The aim was to find the biaxial strain in the (100) plane for which the volume per atom of MnFe2Ni3 (Pmmm) equals 10.83 Å³ to within 0.03 Å³. To this end, PBEsol calculations were run with VASP. For this search, computations are limited to the settings -1.5, -0.75, 0, +0.75 and +1.5 %.

The first run, at 0 %, gave 10.68 Å³. So far the result is too low. It is known that stretching a crystal usually gives it more volume. Accordingly, +1.5 % is chosen as the next setting, and 10.95 Å³ is obtained. A linear estimate from the two most recent runs gives about +0.83 %. Since +0.75 % is the nearest available setting, it was used. The result was 10.81 Å³. This lies within the tolerance, and the search is ended.